This entry seeks a crystal with a density of 6.0 g/cm³, within 0.3 g/cm³, among 11 crystals of two elements. Each candidate is calculated in turn with PW91, using VASP 6.6.1.

The known mean atomic masses of the candidates are as follows.

```
candidate	structure	mean atomic mass (u)
KI	rock salt	83.0
LaTe	rock salt	133.3
Au2Pb	cubic Laves	200.4
TiPd	P4/mmm	77.1
GaF	zinc blende	44.4
ScF3	ReO3 type	25.5
PbSe	rock salt	143.1
ScGa3	Cu3Au type	63.5
PbS	rock salt	119.6
KBr	rock salt	59.5
In2Au	antifluorite	142.2
```

For crystals of two elements, earlier calculations indicate that the density is mostly higher where the mean atomic mass is higher. The selection of candidates follows this trend.

The first calculation, for Au2Pb, yields 14.9 g/cm³.

The result exceeds the target. The next candidate is therefore TiPd, whose mean atomic mass is lower at 77.1 u, and it yields 8.2 g/cm³.

Drawing a straight line through the two latest results gives a mean atomic mass of roughly 36.6 u. GaF, with 44.4 u, is nearest among those remaining and returns 3.3 g/cm³.

Linear estimation from the last two results points to a mean atomic mass near 62.4 u. ScGa3, whose mean atomic mass is 63.5 u, is the closest left, and it gives 6.0 g/cm³.

With the target of 6.0 g/cm³ met within the tolerance, the search ends here, after four runs, with this crystal.